We used LAMMPS 22 Jul 2025 with Buckingham to work out which biaxial strain in the (100) plane gave TiO2 (I4_1/amd) a mean nearest-neighbour distance of 1.9099 Å, allowing 0.0020 Å either way. Only the settings -3, -2, -1 and 0 % are admissible for the calculations.

At -1 %, the starting point, the calculation gave 1.9151 Å. At this point the value was too high. We knew that stretching a crystal usually moves its atoms apart, so we moved to -3 %, which gave 1.8904 Å. Between -3 % and -1 % the result crossed the target, so -2 % came next. That run gave 1.9027 Å. No available setting gave a result within the tolerance of the target. The two neighbours -2 % and -1 % straddled 1.9099 Å, and -1 % was the closer of them, with 1.9151 Å. A straight line through both results crossed the target near -1.4 %.